The question is which of 13 crystals of four elements has a transverse speed of sound of 5.26 km/s, within 0.20 km/s. I calculated the transverse speed of sound for one candidate at a time, with PET-OMat-S+D3(BJ) in UPET 0.3.1.

Each candidate's mean atomic mass is already available. I list them below.

| candidate | mean atomic mass (u) |
|---|---|
| Cs5Sr2Bi2Sb (I4mm) | 138.0 |
| Hg3TeSeS (P3m1) | 140.1 |
| Mg4Te2SeS (Pm) | 57.9 |
| Cu2HgSiTe4 (Ama2) | 108.3 |
| Zn4Te2SeS (Pm) | 78.5 |
| AlGaPN (P3m1) | 35.4 |
| CsRbMgSe2 (P-4m2) | 80.1 |
| Sc2AlIn2N5 (R3m) | 41.7 |
| Mg5PbTe2Se4 (Cm) | 75.0 |
| Ga2CdSnAs4 (I-42m) | 83.8 |
| TiSi8SnC10 (R3m) | 25.6 |
| Sc6AlInN8 (Pmmm) | 32.7 |
| Sc2Al2InN5 (R-3m) | 32.9 |

Among crystals of four elements, a higher mean atomic mass mostly goes with a lower transverse speed of sound. That is what earlier results show. It guided my choice here.

I started with AlGaPN, which gives 3.75 km/s.

The value is too low. Next came TiSi8SnC10, with a lower mean atomic mass of 25.6 u. That gives 5.79 km/s.

The linear estimate from the last two results points to a mean atomic mass near 28.1 u. The closest remaining candidate is Sc6AlInN8, with 32.7 u. Its result is 5.39 km/s.

That matches the target of 5.26 km/s. The search ends with this crystal, after three runs.